At which share of Si replaced by Sn does the lattice parameter a of Ti3MoSi4 (Pm) reach 4.9495 Å, within 0.0080 Å? This was determined by PET-OMAD-S calculations in UPET. The available settings are limited to 0, 6.25, 12.5 and 25 %.

At 12.5 %, the initial calculation yields 4.9739 Å. The result lies too high, and one run alone does not indicate the direction of change. A second calculation at 25 % yields 5.0632 Å.

The last two runs, joined by a straight line, point to approximately 9.1 %. At 6.25 %, the closest available setting, the value is 4.9451 Å. This value meets the target within the tolerance, and the search is therefore complete.